## Finding the biaxial strain in the (001) plane that gives NbMoC2 (Pmm2) a chosen mean nearest-neighbour distance

For NbMoC2 (Pmm2), the question is which biaxial strain in the (001) plane brings the mean nearest-neighbour distance to 2.1945 Å within 0.0007 Å. Calculations with LDA in SIESTA 5.4.2 were used to find out. Because the available runs cover just -0.5, 0, +0.5 and +1 %, the question can only be answered to the resolution of these settings.

The first run, at 0 %, gives 2.1897 Å. It is known that stretching a crystal usually moves its atoms apart. As the result up to this point was too low, this pointed towards +1 %, which gave 2.1997 Å.

A linear estimate based on the last two runs gives about +0.48 %. The nearest available setting is +0.5 %, and there the result is 2.1947 Å. This is within the tolerance, so the search ended here.